For Si (P6_3/mmc), we look for the thickness of a hydrogen-capped film with (11-20) faces that gives an electron affinity of 3.37 eV, accepting a deviation of 0.06 eV. The runs are done with the unnamed code at the r2SCAN level. Each run must use one of the settings 3.8, 7.7, 11.5 and 15.3 Å. Other settings are not available.

The first run, at 7.7 Å, gives 3.12 eV. Too low. To learn the direction, we make a second run at 3.8 Å, which yields 2.42 eV.

Wrong direction. A run on the other side, at 15.3 Å, gives 3.53 eV. The runs at 7.7 Å and 15.3 Å lie on either side of the target. A run at 11.5 Å, between them, gives 3.39 eV. The result is within the tolerance, which completes the search. In total we made four runs.